**A search of crystals of two elements for a specified maximum zone-centre phonon frequency without LO shift**

We screen 13 crystals of two elements for a maximum zone-centre phonon frequency without LO shift of 780.54 cm⁻¹, allowing 30.00 cm⁻¹, with sequential PET-OMat-S+D3(BJ) calculations in UPET 0.3.1.

The table below gives the volume per atom of every candidate from earlier calculations.

\begin{tabular}{lrr}
\hline
candidate & structure & volume per atom (Å³) \\
\hline
HgTe & zinc blende & 35.182 \\
MoSi2 & P6\_422 & 13.072 \\
GeO2 & P4\_2/mnm & 9.591 \\
BaSe3 & C2/m & 28.845 \\
GaSe & P-6m2 & 24.481 \\
SiS2 & I-42d & 21.341 \\
SiO2 & rutile & 7.904 \\
PtS2 & CdI2 type & 17.249 \\
SiSe2 & Ibam & 27.072 \\
ZnS & P6\_3mc & 19.469 \\
SnSe2 & rutile & 27.683 \\
SiSe2 & rutile & 20.952 \\
P2Se3 & R-3m & 20.492 \\
\hline
\end{tabular}

The choice of candidates follows a trend seen in earlier results for crystals of two elements. In these, a larger volume per atom usually comes with a lower maximum zone-centre phonon frequency without LO shift.

Our first calculation, for MoSi2, gives 433.03 cm⁻¹. Since the result is too low, the next candidate has a smaller volume per atom. SiO2 (7.904 Å³) gives 922.48 cm⁻¹. A linear estimate from the last two results places the target near a volume per atom of 9.403 Å³. The nearest remaining candidate, GeO2 with 9.591 Å³, yields 800.96 cm⁻¹. This makes it the crystal sought, and the search stops here.